## A wanted minimum direct gap and where to find it among crystals of three elements

In this example we search 13 crystals of three elements for a minimum direct gap of 1.995 eV, allowing 0.080 eV, and we calculate the minimum direct gap of one candidate at a time with AM05 in SIESTA 5.4.2. Earlier calculations provide the volume per atom for each of the candidates, and we collect these values in the table that follows.

| candidate | structure | volume per atom (Å³) |
|---|---|---|
| Al5AsP4 | Cm | 21.207 |
| Ga5AsP4 | I-4m2 | 21.027 |
| SiGeO4 | P-42_1m | 8.750 |
| B3Sb2As | I-4m2 | 16.655 |
| KMgAs | P6_3mc | 33.114 |
| CdGeO3 | R-3 | 11.607 |
| In5AsP4 | R3m | 26.547 |
| MgHgS2 | R3m | 24.521 |
| Si4Ge5Sn | I-4 | 23.008 |
| BaSb2O6 | P-31m | 16.278 |
| Zn4CdO5 | I-4m2 | 12.649 |
| GaCuS2 | I-42d | 18.697 |
| TiHgN2 | P3m1 | 14.147 |

Among crystals of three elements, a larger volume per atom has mostly gone together with a smaller minimum direct gap in earlier results. We use this trend to decide which candidate to try next. Beginning with Zn4CdO5, we find a minimum direct gap of 0.500 eV. Since the value is too low, the search turns to a smaller volume per atom, choosing SiGeO4 (8.750 Å³). It gives 2.461 eV. A linear estimate from the last two results places the target near a volume per atom of 9.677 Å³. Among those left, CdGeO3 comes closest with 11.607 Å³, and the calculation gives 1.577 eV. So the search comes to an end without finding the crystal. If the guiding rule holds, its volume per atom ought to lie between 8.750 Å³ and 11.607 Å³, and the results gathered so far agree with that, but no candidate we have not yet tried has a volume per atom in this range. The closest value we obtained was 1.577 eV, for CdGeO3.